Question for this entry: which of the 11 crystals of space group P-6m2 that contain carbon reaches a bulk modulus of 223.92 GPa (within 7.00 GPa)? Each candidate gets its own SevenNet-l3i5 calculation in SevenNet.

From earlier calculations I already have the mean nearest-neighbour distance of each candidate:

| candidate | mean nearest-neighbour distance (Å) |
|---|---|
| ZnCr4GeC2 | 2.135 |
| Ca3TiP2C | 2.574 |
| HfNbAlC | 2.401 |
| TaNb2CN2 | 2.250 |
| Ca2Sc2As2C | 2.606 |
| Zr3Ta2C5 | 2.325 |
| TiNbAlC | 2.326 |
| MgHfInC | 2.484 |
| TaV2C3 | 2.039 |
| KAgMo2C2 | 2.343 |
| ZnCr4SnC2 | 2.178 |

Among crystals of space group P-6m2 that contain carbon, a larger mean nearest-neighbour distance has mostly gone with a lower bulk modulus in earlier results, so I let that guide the choice.

For KAgMo2C2, the first candidate, the result is 94.78 GPa. To bring the value up I chose TaV2C3, whose mean nearest-neighbour distance of 2.039 Å is smaller. Its result is 222.54 GPa. Good enough: this crystal meets the target, and it took two runs.